This search uses PBEsol in VASP to find the biaxial strain in the (001) plane at which B2PN (P-4m2) reaches a lattice thermal conductivity at 300 K of 95.6 W/(m K) within 3.0 W/(m K). Runs were not possible at arbitrary settings. We could use 0, +0.8, +1.6 and +2.4 % and no others.

At 0 %, the starting point, the calculation yields 120.6 W/(m K). With the starting setting at one extreme and its result too high, the remaining options all lay in one direction. Following that direction, +1.6 % was run next and gave 76.5 W/(m K). A linear estimate from the last two runs puts the target at roughly +0.91 %. The nearest setting available is +0.8 %, and the run there yields 97.0 W/(m K). This meets the target within the tolerance, and the search stops here. All together, three runs were made.